## Biaxial strain in the (110) plane as a handle on the Fermi velocity of NbRh3 (Cu3Au type)

For NbRh3 (Cu3Au type), the task is to tune the biaxial strain in the (110) plane until the Fermi velocity is 5.1 ×10⁵ m/s to within 0.1 ×10⁵ m/s. The calculations were done with r2SCAN+rVV10 in VASP 6.6.1. Before these calculations, the structures had been relaxed with r2SCAN, which is another method. Runs are limited to -3, -1.5, 0, +1.5 and +3 %, and no other settings are available.

At 0 %, the first calculation comes out at 5.5 ×10⁵ m/s.

The value is above the target, but a single run doesn't show the direction. A second run at −1.5 % gives 5.6 ×10⁵ m/s.

That went the wrong way, so the next setting is +1.5 %, on the opposite side. It comes out at 5.3 ×10⁵ m/s.

From the last two runs, a linear estimate gives about +3.5 %. The next run is at +3 %, the closest setting available, and it gives 5.1 ×10⁵ m/s.

That sits within the tolerance of the target, so no further runs are needed. Total: four runs.